The density of crystals that contain sodium: a targeted search

The question addressed here is which of 13 crystals that contain sodium has a density of 4.84 g/cm³, within 0.08 g/cm³. The density is calculated with r2SCAN+D3(BJ) in GPAW, one candidate at a time.

For all candidates, the mean atomic mass is available beforehand. The values are as follows.

| candidate | structure | mean atomic mass (u) |
|---|---|---|
| NaAg3I4 | P-43m | 107 |
| CsNaF2 | P4/mmm | 48 |
| Na3BS3 | C2/c | 25 |
| Na3BSeS2 | C2/c | 32 |
| Na3BSe2S | Cc | 39 |
| KNaTe | P4/nmm | 63 |
| NaLi2Sb | Heusler | 40 |
| Na3PS4 | I-43m | 29 |
| KNaH2 | P4/mmm | 16 |
| Na2Se | antifluorite | 42 |
| NaF | rock salt | 21 |
| Na3AgBr4 | Pm-3m | 62 |
| Na3AsS4 | I-43m | 34 |

Earlier results for crystals that contain sodium show that those with a higher mean atomic mass mostly have a higher density. This guides the choice of candidates. A first calculation for KNaTe yields 3.10 g/cm³. Since the value is too low, a candidate with a higher mean atomic mass follows, namely NaAg3I4 with 107 u. The calculation gives 4.81 g/cm³. This crystal is therefore the one sought, and the search ends.